For Ti8C5 (R-3m), the strain along [0001] under uniaxial stress is to be found at which the volume per atom comes to 12.175 Å³ ± 0.010 Å³. Each setting is calculated with PET-OMAD-S in UPET 0.3.1. Within this protocol, a run can be made at each of -1.5, -0.75, 0, +0.75 and +1.5 %, and at no setting outside this list.

At 0 %, the starting point, the calculation gives 12.061 Å³. So far the result is too low. It is known that stretching a crystal usually gives it more volume. The search therefore continues with +1.5 %, and the calculation returns 12.172 Å³. That is within the tolerance, and no further run is needed.